Which pressure gives Pd (fcc) the wanted longitudinal speed of sound

The question was at which pressure the longitudinal speed of sound of Pd (fcc) reached 4.90 km/s, within 0.02 km/s. We answered it with PBEsol calculations in VASP. The available settings were 0, 2, 4, 6 and 8 GPa. No others could be used.

We started at 0 GPa. The result was 4.75 km/s. The first run sat at the edge of the available settings, and its value came out too low. That left one side to search. 4 GPa came next and gave 4.94 km/s.

The runs at 0 GPa and 4 GPa bracketed the target. The next run was at 2 GPa, in between. It gave 4.85 km/s. 2 GPa and 4 GPa were neighbouring settings. The target of 4.90 km/s lay between their results. Neither result was within the tolerance. The closer one was 4 GPa, at 4.94 km/s. A straight line between the two results reached the target at about 3.1 GPa.